# Finding the pressure that gives TiAlW (P-6m2) a chosen mean nearest-neighbour distance

At which pressure does TiAlW (P-6m2) have a mean nearest-neighbour distance of 2.606 Å, within 0.002 Å? Calculations with PBE in CP2K provide the answer. It is worth keeping in mind that the runs are limited to a fixed set of settings, namely 0, 2.5, 5 and 7.5 GPa.

The search begins at 5 GPa, where the value is 2.617 Å. Our current result is too high. We know from physics that pressure usually brings the atoms closer together. This points to 7.5 GPa as the next setting, and the calculation gives 2.606 Å. Since this lies within the tolerance, no further runs are needed. In total the search took two runs.